# ZrMoN2 (P-3m1): finding the biaxial strain in the (11-20) plane that gives a target Fermi velocity

The aim is to find the biaxial strain in the (11-20) plane at which the Fermi velocity of ZrMoN2 (P-3m1) reaches 3.410 ×10⁵ m/s, within 0.006 ×10⁵ m/s. Calculations with PBE in Quantum ESPRESSO 7.5 are used to answer this. Runs can be performed at 0, +0.5, +1 and +1.5 %, and at no settings in between.

We start at 0 %, where the calculation yields 3.482 ×10⁵ m/s.

The opening run sat at one end of the available settings, and the value it produced was too high. The remaining candidates all lie on one side, so +0.5 % comes next. Its result is 3.462 ×10⁵ m/s.

A linear estimate from the last two results places the target near +1.80 %, so the next run is at +1.5 %, the closest available setting. It yields 3.353 ×10⁵ m/s.

According to a straight line through the previous two runs, the target lies at about +0.98 %. At +1 %, the setting closest to this, the calculation gives 3.414 ×10⁵ m/s.

This is within the tolerance of the target, so the search ends here.